# Required strain along [11-20] under uniaxial stress for a given uniaxial stress of Y (hcp)

For Y (hcp) I looked for the strain along [11-20] under uniaxial stress that gives a uniaxial stress of -0.46 GPa, accepting a deviation of up to 0.07 GPa. The calculations were done with PET-OMat-S in UPET 0.3.1. For this check, calculations are possible at -1.5, -0.75, +0.75 and +1.5 % only, and I cannot add intermediate settings.

At -0.75 % the result is -0.32 GPa. The value so far is too high. Since more stretching needs more tensile stress, I moved to -1.5 %, which gave -0.66 GPa. The search ends without a match. Between the neighbouring settings -1.5 % and -0.75 % the result crosses -0.46 GPa, but neither run is within tolerance. I record -0.75 % as the closest, with -0.32 GPa, and estimate by straight-line interpolation that -0.46 GPa would be reached at about -1.06 %.